The task: find which of 11 crystals of space group P-4m2 reaches a minimum direct gap of 1.016 eV, within 0.060 eV, calculating one candidate at a time with WC in FLEUR MaX-R8.1. Before these calculations, all structures had been relaxed with PBEsol. Known values of mean atomic mass for the candidates:

| candidate | mean atomic mass (u) |
|---|---|
| Ga2AsP | 61.34 |
| Hf3GeO8 | 61.34 |
| Zn2TeSe | 84.33 |
| GeSnC2 | 53.84 |
| MgHgS2 | 72.25 |
| YAlN2 | 35.98 |
| HfTiO4 | 48.39 |
| AlInAs2 | 72.91 |
| RbCaInP2 | 60.46 |
| Hf3SnO8 | 65.18 |
| Hf3SiO8 | 57.63 |

For crystals of space group P-4m2, earlier results link a higher mean atomic mass to lower values of minimum direct gap in most cases, which guides the choice of candidate. First comes GeSnC2, which gives 1.538 eV. The value is too high, so Hf3SnO8 is tried next for its higher mean atomic mass of 65.18 u. It gives 2.624 eV. Against the rule of thumb, Hf3SnO8 moved the result away from the target. The mean atomic mass alone does not decide, and the search continues. Next, Zn2TeSe, picked for its higher mean atomic mass of 84.33 u because the last value was too high. It returns 0.895 eV. Too low. Moving to a lower mean atomic mass, the next candidate is AlInAs2 (72.91 u), which yields 0.590 eV. Moving to AlInAs2 took the result away from the target, so the mean atomic mass is only a rough guide. The search goes on. Since the value is too low, we choose MgHgS2, which has a lower mean atomic mass of 72.25 u. The calculation yields 1.050 eV. The search therefore ends here with the crystal sought.